The aim of this series is to determine at which pressure the minimum direct gap of LaMnSbO (P4/nmm) reaches 0.426 eV, within 0.007 eV. Calculations with PBE in VASP are used to answer this. All calculations start from structures that had previously been relaxed with r2SCAN. The available settings are limited to 0, 2, 4 and 6 GPa, and calculations at intermediate values are not possible.

The initial run was made at 0 GPa and produced 0.523 eV. The first run used the setting at one end of the range, and its value came out too high. That leaves only the settings on one side, so 4 GPa is tried next. It gives 0.427 eV. The search is therefore complete, having required two runs in total.